**Searching for a wanted longitudinal speed of sound across crystals of four elements**

We have 11 crystals of four elements, and we want to find one with a longitudinal speed of sound of 7.286 km/s, within 0.090 km/s. The longitudinal speed of sound is calculated with MACE-MPA-0 in MACE 0.3.16, one candidate at a time.

The following table gives the mean atomic mass of each candidate. These values are known before the search begins.

```
candidate             mean atomic mass (u)
Sc3InFe2S8 (R-3m)                       44
CrFeNi3Pt3 (P-4m2)                     109
NaLaSn2O6 (Pmm2)                        50
Ba2LiBrO6 (Fm-3m)                       46
Zr2TiSiO8 (C2/m)                        32
Na3LiAl4O8 (C2)                         19
TiSn3Te4S4 (C2/m)                       87
Zn2AlInO5 (P6_3/mmc)                    39
Hf2SiSnO8 (Cmm2)                        53
ZrCrCN (Cm)                             42
NbRuPb2O6 (P4/mbm)                      70
```

When we choose among the candidates, a pattern from earlier results helps. In crystals of four elements, those with a higher mean atomic mass mostly have a lower longitudinal speed of sound.

The first candidate is Hf2SiSnO8. Its longitudinal speed of sound comes out as 6.713 km/s.

Too low. So the next pick has a lower mean atomic mass. Sc3InFe2S8, with 44 u, gives 5.623 km/s.

This is further from the target than before, which the rule of thumb did not predict for Sc3InFe2S8. Clearly, other things besides the mean atomic mass play a part. We keep searching. Since the value is too low, a crystal with a lower mean atomic mass is chosen next. This is Na3LiAl4O8, with 19 u, and it gives 7.246 km/s.

That is within the tolerance, which means we have found the crystal we wanted.